**Finding the right biaxial strain in the (110) plane for the strain normal to the plane of SrLaGaO4 (I4mm)**

The goal is to find the biaxial strain in the (110) plane at which the strain normal to the plane of SrLaGaO4 (I4mm) comes to -0.7 %, give or take 0.1 %. The tool for this is PBEsol, run in Quantum ESPRESSO 7.5. Runs were possible at a fixed set of values, namely -1.5, -0.75, +0.75 and +1.5 %.

At -1.5 %, the first calculation yields 1.3 %. The result is too high. Basic physics says that a crystal that is stretched in a plane usually gets thinner across it. This makes +0.75 % the sensible next setting. It returns -0.6 %. This result is close enough to the target of -0.7 %. The search is over after two runs.